**Tuning the volume per atom of LaIrSi3 (I4mm) by biaxial strain in the (001) plane**

This section determines the biaxial strain in the (001) plane for which the volume per atom of LaIrSi3 (I4mm) is 17.43 Å³ within 0.04 Å³. All runs use r2SCAN+SOC in the unnamed code. Runs are available at -3, -2, -1 and 0 % and at no intermediate or further settings.

At −2 %, the first calculation gives 17.65 Å³. So far the result is too high. From physics, stretching a crystal usually gives it more volume. Accordingly, −3 % was run next, and it gave 17.41 Å³. The result is within the tolerance, which ends the search. In total, two runs were needed. Interpolated between the calculated points, the setting for exactly 17.43 Å³ is about −2.92 %.